Screening of crystals of space group I-4 for a set band gap

This search looks among 10 crystals of space group I-4 for a band gap of 1.229 eV, within 0.100 eV, calculating one candidate at a time with mBEEF in VASP 6.6.1.

The table below lists the mean nearest-neighbour distance of each candidate, taken from earlier calculations.

```
candidate   mean nearest-neighbour distance (Å)
HfZnCu2Se4                                 2.45
Cd2SiSnP4                                  2.37
NaGaSnS4                                   2.37
Be2GeSnAs4                                 2.32
SiPbO4                                     1.70
Al2CuAgTe4                                 2.62
HfSnS4                                     2.39
SiGeO4                                     1.63
LiGaSnS4                                   2.32
SnSiO4                                     1.67
```

Guiding the choice here is a trend from earlier results for crystals of space group I-4, in which a larger mean nearest-neighbour distance mostly comes with a smaller band gap. First, SnSiO4 is calculated, giving 3.780 eV. Since the result is too high, Cd2SiSnP4 is chosen for its larger mean nearest-neighbour distance (2.37 Å). It gives 1.681 eV. Using a straight line through the last two results, the target mean nearest-neighbour distance is about 2.52 Å. Among the remaining candidates HfZnCu2Se4 is closest, at 2.45 Å, and yields 1.267 eV. Here the result falls within the tolerance, identifying this crystal as the one looked for.